Band gap screening across crystals that contain sulfur

Sought: a crystal, out of 8 crystals that contain sulfur, whose band gap is within 0.070 eV of 0.639 eV. Method: HSE06+D3(BJ). Program: the unnamed code. One candidate per run. All structures had been relaxed with PBEsol before these calculations.

Candidates and their known mean atomic mass:

```
candidate	mean atomic mass (u)
K4Se3S3 (P1)	48.95
ReTeS (F-43m)	115.29
InS (Pnnm)	73.44
K2S3 (Cmc2_1)	34.88
K2SeS2 (Cmc2_1)	44.26
TaVS5 (Pm)	56.03
Zn6SeS5 (P-4m2)	52.63
TiCdCu2S4 (I-42m)	51.95
```

Earlier results for crystals that contain sulfur show that those with a higher mean atomic mass mostly have a smaller band gap. This guides the choice of candidates. First, TiCdCu2S4 is calculated, giving 1.782 eV. Since the result exceeds the target, the search turns to InS, whose mean atomic mass is higher, at 73.44 u. Its result is 1.616 eV. Too high. Moving to a higher mean atomic mass, ReTeS (115.29 u) is calculated next and gives 0.637 eV. The search is complete after three runs: ReTeS gives 0.637 eV.